Among 11 crystals of four elements, one with a band gap of 0.323 eV, within 0.060 eV, was sought. Candidates were calculated one after another with PBE+D4, using CP2K 2026.2. Before these calculations, all structures had been relaxed with PBE.

The following table gives the known mean atomic mass of each candidate.

| candidate | structure | mean atomic mass (u) |
|---|---|---|
| Al2Ga5InP8 | Cm | 47.8 |
| Al2Ga5InAs8 | Cm | 69.8 |
| B4SbAs2P | Pmm2 | 43.2 |
| BaSrCl2F2 | Imma | 55.6 |
| Ga2InAsP2 | P4mm | 65.2 |
| Ca2GaAuO4 | P4/mmm | 51.4 |
| Al2Ga5InN8 | Cm | 39.3 |
| In6Sb2As3P | P3m1 | 99.0 |
| Ga2In3Sb4P | R3m | 100.2 |
| Sr2GaAuO4 | P4/mmm | 63.2 |
| ZnCdHg2S4 | Cm | 88.4 |

Earlier results for crystals of four elements showed that those with a higher mean atomic mass mostly had a smaller band gap, and this guided the choice of candidates.

1. First, Al2Ga5InP8 was taken, giving a band gap of 1.168 eV.
2. The value lay above the target, so BaSrCl2F2, with a higher mean atomic mass (55.6 u), followed. It gave 5.676 eV.
3. Contrary to the rule of thumb, BaSrCl2F2 gave a value further from the target. The mean atomic mass alone did not decide the outcome. To bring the value down, Ga2In3Sb4P was calculated next, its mean atomic mass being 100.2 u and thus higher. The result was 0.000 eV.
4. The straight line through the last two points reached the target at a mean atomic mass near 97.7 u. The next candidate was therefore In6Sb2As3P, whose mean atomic mass is 99.0 u. It gave 0.000 eV.
5. The result was too low, so a crystal with a lower mean atomic mass was taken next: ZnCdHg2S4, whose mean atomic mass is 88.4 u. It gave 0.293 eV.

With this result the crystal sought was found, and no further candidates were calculated.